Here the strain along [001] under uniaxial stress is varied until the volume per atom of SrLi2Ta2O7 (I4/mmm) comes to 12.332 Å³, allowing 0.020 Å³ either way. Each run is a PBE calculation in VASP 6.6.1. Only the following settings can be run: -1.5, 0, +1.5 and +3 %.

Starting at 0 %, the calculation gives 12.195 Å³. Here it helps to recall that stretching a crystal usually gives it more volume. The value is currently too low, so the next run uses +1.5 % and gives 12.322 Å³. That is within tolerance of the target, so the search stops here.